Here is how I searched 13 crystals of space group I-4 for a minimum direct gap of 3.1 eV, within 0.2 eV. The runs used G0W0@PBE in VASP 6.6.1, one candidate at a time. The structures were relaxed first, with PBEsol. These calculations used them as they were.

These are the known mean atomic masses of the candidates:

```
candidate,mean atomic mass (u)
NaLiAsPN4,23.98
Si9Ge,32.54
LiGeBO4,22.05
TiSiO4,23.32
BeSeO4,25.33
VBO4,20.96
BeSO4,17.51
Ga2HgS4,66.90
ZrTiS4,44.56
Al4SbAs2P,51.31
Al5Sb4As,69.69
Al2GaInN4,36.82
ScAl2InN4,33.72
```

Earlier results for crystals of space group I-4 show that those with a higher mean atomic mass mostly have a smaller minimum direct gap. I used that to pick the next candidate.

1. I started with BeSO4, which gave 10.5 eV.
2. The result was above the target. So I went to a higher mean atomic mass and chose Ga2HgS4 (66.90 u). That gave 2.7 eV.
3. Too low. Next was Al4SbAs2P, with a lower mean atomic mass of 51.31 u. The result was 1.7 eV.
4. The rule of thumb failed for Al4SbAs2P. Its result moved away from the target, so mean atomic mass doesn't decide everything. The search went on. To raise the result, we selected a crystal with a lower mean atomic mass: Al2GaInN4, at 36.82 u. Its calculation yields 3.3 eV.

This one fits, so I stopped here.